### A search over biaxial strain in the (001) plane for the wanted Fermi velocity of ZrAlCN (P4/mmm)

The goal is a Fermi velocity of 5.19 ×10⁵ m/s for ZrAlCN (P4/mmm), within 0.01 ×10⁵ m/s. We look for the biaxial strain in the (001) plane that gives it. The runs use LDA in Elk. All structures had already been relaxed with PBEsol. The values here were calculated on those structures. Nothing between the listed points is computed. The available settings are -1.5, -0.75, 0, +0.75 and +1.5 %.

The search begins at +1.5 %, which gives 4.99 ×10⁵ m/s. At the extreme setting used first, the computed value is too low. The remaining settings lie on a single side, and +0.75 % is taken next. It gives 5.10 ×10⁵ m/s. Use the last two points for a linear estimate. That gives about +0.14 %. The available setting nearest to it is 0 %, with 5.15 ×10⁵ m/s. A linear estimate from the last two points puts the target near -0.60 %. We run at -0.75 %, the closest available setting. That gives 5.17 ×10⁵ m/s. From a straight line through the last two runs, the target sits at roughly -1.50 %. Running at -1.5 %, the closest option, gives 5.19 ×10⁵ m/s. That is close enough to the target. The search took five runs.